At which share of Tc replaced by Co does the mean nearest-neighbour distance of Tc (fcc) reach 2.74 Å? We allow a tolerance of 0.01 Å and find the answer with PBE calculations in VASP 6.6.1. To answer this, we work with a short list of settings: 0, 25, 50, 75 and 100 %. No other settings can be used for the runs.

Our first calculation is at 100 %, and the result is 2.48 Å. A value that is too low at an extreme setting narrows the search a good deal: only the settings on one side are left. Following this, we move on to 50 %. The calculation gives 2.57 Å. We are closer now, though not yet there. Continuing the same way to 0 % gives 2.74 Å. Because this is within the tolerance, the search is finished after three runs.

To keep track of the steps, all runs are collected here in the order they were carried out.

| share replaced (%) | mean nearest-neighbour distance (Å) |
|---|---|
| 100 | 2.48 |
| 50 | 2.57 |
| 0 | 2.74 |